At what strain along the line at right angles to a shortest lattice vector under uniaxial stress does the band gap of MoTe2 (single layer) come to 1.114 eV, within 0.010 eV? This is answered by calculations with LDA, carried out in the unnamed code. The data set contains runs for 0, +1.5, +3 and +4.5 %, and for no other settings.

Starting at 0 %, the calculation gives 1.239 eV.

The search started at one end of the available settings. That first value is too high, so the remaining candidates all lie on one side, and +3 % comes next. Its result is 1.120 eV. This is within the tolerance, and the search ends after two runs.